The question here is which of 12 crystals that contain praseodymium has a density of states near the Fermi level of 1.11 states/eV per atom, within 0.10 states/eV per atom. The density of states near the Fermi level is calculated with PBEsol in VASP 6.6.1, for one candidate at a time.

The table below gives the volume per atom of every candidate, taken from earlier calculations.

```
candidate  structure  volume per atom (Å³)
PrScZnAg        P4mm                20.771
PrTl2Cd      Heusler                25.462
PrB6           Pm-3m                 9.848
PrCdAu2      Heusler                21.280
Pr2CuO4       I4/mmm                12.788
PrBC            I4mm                15.057
PrNi2Si3      P6/mmm                14.184
PrIn5Rh       P4/mmm                22.779
PrRu3B2       P6/mmm                12.783
Pr3InN         Pm-3m                22.832
NaPrS2          R-3m                23.459
Pr2SnPb2      P4/mbm                29.765
```

Previous calculations on crystals that contain praseodymium indicate that the density of states near the Fermi level is mostly higher where the volume per atom is larger. This relation, limited to crystals that contain praseodymium, is used to choose the next candidate. A first calculation, for PrBC, gives 2.52 states/eV per atom. Since the result exceeds the target, we turn to a smaller volume per atom and take PrRu3B2, with 12.783 Å³, which gives 1.16 states/eV per atom. The value lies within the tolerance, so this is the crystal the search was meant to find.